Screening crystals of space group R32 by bulk modulus

This entry identifies which of 10 crystals of space group R32 has a bulk modulus of 157 GPa, within 9 GPa. It calculates the bulk modulus for one candidate at a time with PBEsol in Quantum ESPRESSO 7.5. Earlier calculations provide the formation energy of every candidate. The table shows these values.

```
candidate	formation energy (eV/atom)
LiTa2AgO6	-2.3803
VW2N3	-0.7481
KZn2BO3F2	-2.1663
Mo3P2C	-0.4058
Al2Ru3Mo3	-0.1662
AlInO3	-2.3020
VMo2N3	-0.8617
TaV2N3	-1.3674
Ta2VN3	-1.3555
ZrCdO3	-2.4739
```

Among crystals of space group R32, a higher formation energy mostly goes with a higher bulk modulus, according to earlier results. The search uses this to choose candidates. VMo2N3 comes first and gives 376 GPa. That is too high, so the next candidate has a lower formation energy: ZrCdO3, with a formation energy of -2.4739 eV/atom. It gives 151 GPa. The crystal therefore fits the target, which ends the search.